## Locating a required bulk modulus among crystals that contain tellurium

Among 11 crystals that contain tellurium, we seek a bulk modulus of 50.66 GPa, within 0.80 GPa. Each trial is one rVV10 calculation in the unnamed plane-wave code.

Start from volume per atom, known for each candidate from earlier calculations.

| candidate | volume per atom (Å³) |
|---|---|
| Zr3Te5Se (R3) | 30.629 |
| SbAsTe3 (C2/m) | 32.042 |
| WMoTeS3 (P2_1/m) | 20.738 |
| Sn3TeSe8 (R-3m) | 27.811 |
| Mo4Te3Se3S2 (P3m1) | 22.389 |
| SnTeS (P4_2mc) | 31.640 |
| W4Te5S3 (P3m1) | 23.211 |
| Te5Se (C2) | 34.047 |
| Ga2TeSe2 (R-3m) | 24.820 |
| Ga2TeSe (Pm) | 28.679 |
| ZrTe2 (CdI2 type) | 31.352 |

Use the trend found earlier for crystals that contain tellurium: a larger volume per atom mostly means a lower bulk modulus.

Candidate 1 is Zr3Te5Se, which gives 29.07 GPa. To bring the value up, we choose a smaller volume per atom. WMoTeS3 has 20.738 Å³ and gives 50.92 GPa. This crystal meets the tolerance and ends the search.